## Tuning the density of Sc5AlN6 (C2/m) by biaxial strain in the (001) plane

We look for the biaxial strain in the (001) plane at which the density of Sc5AlN6 (C2/m) reaches 4.244 g/cm³, within 0.006 g/cm³, using PET-OMat-S in UPET. Any run has to use one of -1.5, -1, -0.5 and 0 %.

The first run, at 0 %, gives 4.200 g/cm³. So far the result is too low. Given that stretching a crystal usually lowers its density, -0.5 % is the natural next step, and it gives 4.228 g/cm³.

Next, a linear estimate: about -0.79 %. The nearest available setting is -1 %, and it gives 4.256 g/cm³. Neither -1 % nor -0.5 %, which are neighbours among the available settings, gives a result within the tolerance, although 4.244 g/cm³ lies between the two. Of these, -1 % is closer, with 4.256 g/cm³. A linear estimate places the target near -0.79 %.